**Tuning the share of Si replaced by Ge to reach a chosen band gap for VCoSi (half-Heusler)**

For VCoSi (half-Heusler), the question was which share of Si replaced by Ge would bring the band gap to 0.567 eV, within 0.007 eV. Runs with PBEsol in Quantum ESPRESSO were made to settle it. The available settings were 0, 25, 50, 75 and 100 %, and no calculations were made between or beyond them.

A first run was made at 75 %. It gave 0.606 eV. As the first value was too high and its trend unknown, a second run was made at 25 %, which gave 0.544 eV. From the last two runs, a linear estimate put the target at about 44 %. The nearest setting we could use was 50 %. It gave 0.567 eV. The search was finished after three runs: at 50 %, the value came to 0.567 eV.